At which pressure does the volume per atom of Cd3Cu3P4 (P-42m) come to 18.396 Å³, within 0.080 Å³? We answer this with PBE calculations in GPAW. Runs are available at 0, 2, 4, 6 and 8 GPa and at no other setting.

The search begins at 0 GPa, which gives 19.745 Å³. With the value too high, the study turns to the side that the physics favours, because pressure lowers the volume per atom. It runs 2 GPa and obtains 19.230 Å³. The last two runs define a straight line that hits the target at about 5.2 GPa. We calculate at the nearest available setting, 6 GPa, which gives 18.396 Å³. The value is close enough to the target, so the search concludes after three runs.